We search among 13 crystals that contain copper for one with a band gap of 0.97 eV. A difference of 0.05 eV is allowed. Each candidate is calculated in turn with SOGGA11 in VASP. The structures used here come from an earlier relaxation with r2SCAN.

The table gives the known mean atomic mass of each candidate.

| candidate | mean atomic mass (u) |
|---|---|
| CuPdO2 (R-3m) | 50.49 |
| GaCuO2 (P6_3/mmc) | 41.32 |
| CdCu2GeTe4 (I-4) | 102.82 |
| CoCu3Pd4O8 (R-3m) | 50.20 |
| YGa3Cu4O8 (C2/m) | 42.52 |
| Y3GaCu4O8 (C2/m) | 44.91 |
| YGaCu2O4 (Imm2) | 43.71 |
| MgCu2SiSe2S2 (Fmm2) | 50.19 |
| Al2CuAgS4 (I-42m) | 44.20 |
| CoCuPd2O4 (P2/m) | 49.91 |
| CdCu2GeTe4 (Ama2) | 102.82 |
| Co3CuPd4O8 (R-3m) | 49.63 |
| Sc2CuAgS4 (I-42m) | 48.70 |

Among crystals that contain copper, a higher mean atomic mass mostly goes with a smaller band gap. Earlier results show this. It guides our choice.

The first candidate is CoCuPd2O4. Its band gap comes out as 0.00 eV. Too low. We need a lower mean atomic mass, so we take GaCuO2 (41.32 u). It gives 1.04 eV. The straight line through the last two results reaches the target at a mean atomic mass of about 41.90 u, and YGa3Cu4O8 (42.52 u) is closest among those left. It gives 0.94 eV. This crystal meets the target of 0.97 eV. The search ends after three runs.